The aim is to find the strain along [111] under uniaxial stress at which VGe3 (Pm-3n) has a mean nearest-neighbour distance of 2.5792 Å, within 0.0006 Å. Each run is a PBEsol calculation in VASP 6.6.1. The choice of setting is restricted to 0, +0.8, +1.6 and +2.4 %.

A first calculation at 0 % yields 2.5803 Å. The value from the first run, taken at a range limit, exceeds the target. The search continues on the one open side with +1.6 %, which gives 2.5738 Å.

The target lies between the results at 0 % and +1.6 %, so the next run is at +0.8 %. It gives 2.5774 Å. Result: no setting within tolerance. Best available is 0 % at 2.5803 Å. The target of 2.5792 Å falls between 0 % and +0.8 %, and a linear fit between them gives about +0.30 %.